**Which strain along the line at right angles to a shortest lattice vector under uniaxial stress gives NiBr2 (single layer) the wanted ionisation energy**

The target was an ionisation energy of 5.740 eV for NiBr2 (single layer), within 0.006 eV, reached by varying the strain along the line at right angles to a shortest lattice vector under uniaxial stress. The calculations used PBEsol in GPAW. Runs were possible only at -2, -1, 0, +1 and +2 %.

At +1 %, the first run gave 5.752 eV. Since the result was too high and the direction was not yet known, a run at -1 % was added. It returned 5.692 eV. With the target between the values at -1 % and +1 %, the next setting was 0 %. It returned 5.737 eV. This was within the tolerance, and the search for 5.740 eV ended after three runs.